Target: a mean nearest-neighbour distance of 2.6088 Å for K2TaCl6 (Fm-3m), within 0.0020 Å. The setting varied is pressure, and each run uses PBEsol in Quantum ESPRESSO. The choice of setting is confined to 0, 0.5, 1 and 2 GPa.

First run: 2.6172 Å at 0.5 GPa. 1 GPa is chosen next because the value is too high and pressure usually brings the atoms closer together. It gives 2.6086 Å. The result is close enough to the target, and no further runs are needed. Between the runs, exactly 2.6088 Å corresponds to about 0.988 GPa by interpolation.